TaW6 (Fmmm), volume per atom. Want 16.19 Å³, within 0.03 Å³. Will scan biaxial strain in the (010) plane. SevenNet-l3i5 calculations in SevenNet. We can compute at -2, -1, 0, +1 and +2 % and at no other settings.

First run at 0 %: 16.44 Å³. Value too high at this point. Stretching a crystal usually gives it more volume, so we try -2 % next. The run gives 16.18 Å³.

The result is within the tolerance. The search is finished after two runs. Interpolating between runs, exactly 16.19 Å³ would come at about -1.92 %.